Calculations with r2SCAN+D4 (VASP 6.6.1) were run on one candidate after the other to find which of 8 crystals of space group R3m has an effective electron mass of 0.42 mₑ, with a tolerance of 0.01 mₑ. Prior to computing the properties, each structure was relaxed with PBE+D3(BJ).

The minimum direct gap of each candidate, known from earlier calculations, is listed in the following table.

| candidate | minimum direct gap (eV) |
|---|---|
| InSbSe3 | 0.6 |
| InBi3Se3S3 | 0.7 |
| GaInS2 | 1.4 |
| InSb3Se3S3 | 0.4 |
| BiSbTe2S | 0.7 |
| Al4TeSe2S | 1.9 |
| LuAgH2F2 | 3.0 |
| BiSbTeSe2 | 0.6 |

For crystals of space group R3m, earlier results indicate that the effective electron mass is mostly larger where the minimum direct gap is larger. This relation was used to choose candidates.

1. For BiSbTe2S, the first candidate, the result is 0.39 mₑ.
2. Below target. Next is GaInS2, chosen for its larger minimum direct gap (1.4 eV), with the result 0.19 mₑ.
3. With GaInS2, the result departs from the target instead of approaching it, so the minimum direct gap cannot be the only factor. Since the value is below the target, the next choice is LuAgH2F2, whose minimum direct gap is larger at 3.0 eV. The result is 0.58 mₑ.
4. Too high. A crystal with a smaller minimum direct gap is chosen, Al4TeSe2S (1.9 eV), and gives 0.42 mₑ.

This matches 0.42 mₑ within the tolerance, and the search ends with this crystal.